We look for a crystal among 9 crystals of two elements with a density of 3.1 g/cm³. A result within 0.2 g/cm³ counts. Each candidate is calculated on its own with PBEsol+SOC in VASP. Below is the known mean atomic mass for each candidate.

| candidate | structure | mean atomic mass (u) |
|---|---|---|
| Mo2N | R-3m | 68.64 |
| TiPt3 | Cu3Au type | 158.28 |
| SrCl2 | fluorite | 52.84 |
| Zr2C | P6/mmm | 64.82 |
| TiRh | P4/mmm | 75.39 |
| MoS2 | R3m | 53.36 |
| AlRu | CsCl type | 64.03 |
| ZrS2 | P-6m2 | 51.78 |
| CdSe | zinc blende | 95.69 |

Earlier results for crystals of two elements show a trend. Those with a higher mean atomic mass mostly have a higher density. I used this to choose the next candidate.

1. For TiRh, the first candidate, we get 8.7 g/cm³.
2. Since the result is too high, we look for a lower mean atomic mass. SrCl2 has 52.84 u. Its result is 3.2 g/cm³.

This result is within the tolerance, so the search is over. This is the crystal we wanted.